# Dependence of the mean nearest-neighbour distance of TiMo (Cmmm) on thickness of a film with (100) faces

Calculations with PBE in GPAW are used to find the thickness of a film with (100) faces that gives TiMo (Cmmm) a mean nearest-neighbour distance of 2.621 Å, with a tolerance of 0.002 Å. Runs are available at 6.3, 7.9, 9.5 and 11.1 Å and at no intermediate or further settings.

The run at 7.9 Å is the first and gives 2.603 Å. This is too low. Since one run does not show which direction to go, a second run is made at 6.3 Å. It gives 2.588 Å. Going the other way, to 9.5 Å, gives 2.622 Å, because the previous step moved away from the target. This is within the tolerance, so the search ends after three runs.

The following table gives every run described above, in the order performed.

| thickness (Å) | mean nearest-neighbour distance (Å) |
|---|---|
| 7.9 | 2.603 |
| 6.3 | 2.588 |
| 9.5 | 2.622 |